At which share of Ta replaced by Nb does TaC (rock salt) reach a density of 11.35 g/cm³, within 0.30 g/cm³? We settle this with LDA calculations done in GPAW 26.7.0. Only the settings 0, 25, 50, 75 and 100 % are available for runs.

The search begins at 0 %, with a result of 14.94 g/cm³.

The first run already used the setting at the end of the range, and its value came out too high. Only settings on one side remain, so the next run used 50 %, which gave 11.51 g/cm³. This lies close enough to the target value of 11.35 g/cm³, so no further runs are needed.